Finding the pressure that gives La4TiAs4C (P-6m2) a chosen lattice parameter a

Let us ask at what pressure the lattice parameter a of La4TiAs4C (P-6m2) equals 9.193 Å, allowing a tolerance of 0.010 Å. The answer comes from calculations with PBEsol, made in Quantum ESPRESSO 7.5. Calculations are available only at the following settings: 0, 2, 4 and 6 GPa.

A first calculation at 0 GPa yields 9.270 Å. It helps here to recall that pressure usually shortens the lattice parameters. The value obtained so far is too high, so the next run uses 2 GPa, on the side this indicates, and yields 9.187 Å. With this result inside the tolerance, the search is complete. It took two runs. For completeness, interpolation between the runs gives about 1.86 GPa for exactly 9.193 Å.